### The band gap of crystals that contain zirconium and the search for a wanted value

Among 11 crystals that contain zirconium, the task is to identify a crystal whose band gap equals 4.1 eV within 0.2 eV. Each candidate in turn is calculated with r2SCAN in the unnamed plane-wave code. All structures entering these calculations had previously been relaxed with PBE.

The following table gives the mean atomic mass of each candidate, which is known beforehand.

| candidate | structure | mean atomic mass (u) |
|---|---|---|
| Sr2ZrPbO6 | P4/mmm | 57.0 |
| Zr2HfGeO8 | Amm2 | 46.8 |
| Zr3GeO8 | I4/mmm | 39.5 |
| Zr2HfGeSe8 | Pmm2 | 88.8 |
| Zr3HfO8 | C222 | 48.3 |
| ZrSnS4 | Imma | 56.4 |
| SrZrO3 | Imma | 45.4 |
| ZrHfN | Pmn2_1 | 94.6 |
| Zr3Au | Pm-3n | 117.7 |
| BaSrZr2O6 | P4/mmm | 50.3 |
| ZrTiInN | P-6m2 | 67.0 |

Among crystals that contain zirconium, earlier results show that those with a higher mean atomic mass mostly have a smaller band gap. This trend guided the choice of candidates.

As a starting point, ZrSnS4 is calculated, giving a band gap of 0.6 eV. This is too low, so a crystal with a lower mean atomic mass is tried next: SrZrO3, whose mean atomic mass is 45.4 u. It gives 4.1 eV. This value meets the target within the tolerance, so this crystal is the one being looked for.